Calculations with PBEsol in Quantum ESPRESSO locate the strain along [100] under uniaxial stress at which the transverse strain of MnS2 (Pnnm) comes to 0.183 %, accepting a deviation of 0.040 %. We compute this quantity only at -1.5, -0.75, +0.75 and +1.5 %.

The first run, at -1.5 %, gives 0.417 %. With the current value too high, we turn to +0.75 %, because a crystal that is stretched in one direction usually shrinks across it. This run yields -0.191 %. Drawing a straight line through the two latest results places the target at about -0.63 %. At the nearest setting, -0.75 %, we find 0.204 %. This result lies within the tolerance, and the search ends.

For reference, the table below gives each run in chronological order.

<table>
<tr><th>strain (%)</th><th>transverse strain (%)</th></tr>
<tr><td>-1.5</td><td>0.417</td></tr>
<tr><td>0.75</td><td>-0.191</td></tr>
<tr><td>-0.75</td><td>0.204</td></tr>
</table>